The question here is which of 11 crystals that contain vanadium has an elastic constant C33 of 390 GPa, to within 7 GPa. I calculated the elastic constant C33 of the candidates one after another with PET-OMAD-S, using UPET. The formation energy of every candidate is known from earlier calculations and is given in the following table.

| candidate | structure | formation energy (eV/atom) |
|---|---|---|
| TaVSiC | R3m | -0.502 |
| NbVSiC | R3m | -0.512 |
| ZrTaV2Ge2 | P4mm | -0.586 |
| VMo3N4 | P-6m2 | -0.770 |
| Ta2VC3 | P-3m1 | -0.614 |
| VPt | P4/mmm | -0.584 |
| HfV5CN5 | P3m1 | -1.169 |
| Nb2VCN2 | P3m1 | -0.970 |
| TiTaVC2 | R3m | -0.657 |
| V3Pt4 | I4/mmm | -0.430 |
| VWC | I-4m2 | -0.214 |

The choice of candidates was guided by earlier results for crystals that contain vanadium, in which a higher formation energy was mostly accompanied by a lower elastic constant C33. I began with HfV5CN5 and found an elastic constant C33 of 482 GPa. With the result too high, I selected Nb2VCN2, which has a higher formation energy of -0.970 eV/atom. It yielded 430 GPa. A straight line through the last two results puts the target at a formation energy of about -0.817 eV/atom. Of the remaining candidates, VMo3N4 comes closest, at -0.770 eV/atom, and it gave 640 GPa. The calculation for VMo3N4 departs from the rule of thumb, moving away from the target. Other factors besides the formation energy evidently play a role. I proceeded with the search. Since the result is above the target, the next candidate was VWC, with a higher formation energy of -0.214 eV/atom. This gave 216 GPa. Drawing a straight line through the two most recent points, I expect the target at a formation energy of roughly -0.442 eV/atom. I therefore calculated V3Pt4, whose formation energy of -0.430 eV/atom is the closest left, and obtained 390 GPa. This crystal is therefore the one I was looking for.